The aim was to find the biaxial strain in the (010) plane for which Si2N2O (Cmc2_1) has a mean nearest-neighbour distance of 1.6687 Å, to a tolerance of 0.0010 Å. Calculations were carried out with PET-OMAD-S in UPET 0.3.1. Runs are available at -1.2, 0, +1.2 and +2.4 % and at no other settings.

The first calculation, at 0 %, gave 1.6711 Å.

The value obtained so far was too high. Since stretching a crystal usually moves its atoms apart, the next run used -1.2 %, which gave 1.6648 Å.

Although the target of 1.6687 Å is bracketed by the results for -1.2 % and 0 %, two neighbouring settings, neither lies within the tolerance, so the search stops without a match. The closest result is 1.6711 Å, obtained with 0 %. Interpolating linearly, the target would be reached at roughly -0.5 %.